At which share of Mg replaced by Cd does the band gap of Mg3Zn5O8 (Pm) come to 1.30 eV, within 0.06 eV? LDA calculations in GPAW were used to find out. The geometries used were taken from prior relaxations with r2SCAN. No runs could be made outside the settings 0, 33.3, 66.7 and 100 %.

At 33.3 %, the initial run yielded 0.77 eV. The first value was below the target. A probe at 0 % was made next and yielded 1.28 eV. That value lay within the tolerance, and the search was closed.